Finding the right pressure for the volume per atom of Si7Ge (Cm)

To find the pressure at which Si7Ge (Cm) has a volume per atom of 20.116 Å³ (within 0.020 Å³), I did a series of Tersoff runs with LAMMPS 22 Jul 2025. The calculations can only be run at 0, 0.5, 1, 1.5 and 2 GPa.

At 0 GPa, the starting point, the result was 20.334 Å³.

Because pressure lowers the volume per atom, a value that is too high tells you which side of the range to search. I therefore went to 1 GPa and got 20.126 Å³. That falls within the tolerance, so no further runs were needed.